We search for the pressure at which the elastic constant C11 of PbSe (rock salt) equals 150 GPa within 5 GPa, using PET-OMAD-S in UPET. Runs can only be done at 0, 2, 4, 6 and 8 GPa. Nothing in between is available.

We start at 0 GPa and obtain 124 GPa.
Run 1 was at an end of the available range. The value was too low. The search continues on the one remaining side. Setting 2 GPa gives 148 GPa.
The target of 150 GPa is met within the tolerance, and the search finishes after two runs.